**SrZrHfSnO6 (R3m): finding the biaxial strain in the (0001) plane that gives a chosen volume per atom**

At what biaxial strain in the (0001) plane does the volume per atom of SrZrHfSnO6 (R3m) reach 14.726 Å³, within 0.007 Å³? Calculations with CHGNet 0.3.0 in the chgnet package answer this question. Runs are possible at -1.5, -1, -0.5 and 0 % and at no other setting.

The first run, at 0 %, gives 14.815 Å³.

The value so far is too high. It is known that stretching a crystal usually gives it more volume. The next setting is therefore −0.5 %, on the side this points to. It gives 14.772 Å³.

A straight line through the last two runs reaches the target at about −1.03 %. The nearest available setting is −1 %, and it gives 14.725 Å³.

With this result the target is met within the tolerance. In total the search took three runs.